Runs with LDA in the unnamed plane-wave code determine at which biaxial strain in the (001) plane the mean nearest-neighbour distance of CaHfNi2C2 (P-4m2) equals 1.9410 Å, within 0.0020 Å. We can run calculations only at -3, -2, -1 and 0 %.

Starting at -2 %, the calculation gives 1.9543 Å. The current result is too high, and stretching a crystal usually moves its atoms apart. The next run therefore uses -3 % and yields 1.9408 Å. That is within the tolerance, which ends the search after two runs.